The question here is which biaxial strain in the (0001) plane gives AlGa2InO6 (R3) a minimum optical phonon frequency of 147 cm⁻¹, within 1 cm⁻¹. I calculated it with PBEsol in VASP. The only settings available for runs are -2.4, -1.2, 0, +1.2 and +2.4 %.

I started at 0 %, which gives 150 cm⁻¹.
The value is above the target. To see which direction lowers it, I ran -2.4 % next and got 152 cm⁻¹.
By a straight line through the two latest results the target lies at about +3.6 %. At +2.4 %, the closest available, I get 144 cm⁻¹.
The target lies between the results at 0 % and +2.4 %, so I tried +1.2 %, in between. It gives 147 cm⁻¹.
This lies within the tolerance, which ends the search after four runs.